Target: a lattice parameter b of 4.01 Å for Si5Ge6Sn (Cm), within 0.04 Å. The setting varied is share of Ge replaced by C, and each run is carried out with PET-OMat-S in UPET 0.3.1. Calculations can be carried out only at 0, 16.7, 50, 83.3 and 100 %, so any answer is restricted to these settings.

We start at 100 %, which gives 3.17 Å.

With the first run at the limit of the range giving too low a value, the remaining settings all lie on one side of it. Of these, 50 % is taken next. The result is 3.56 Å.

The step was not large enough. Going on to 16.7 % gives 3.90 Å.

A straight line through the last two runs reaches the target at about 6 %. The nearest available setting is 0 %, which gives 4.02 Å.

This meets the target of 4.01 Å within the tolerance, which concludes the search.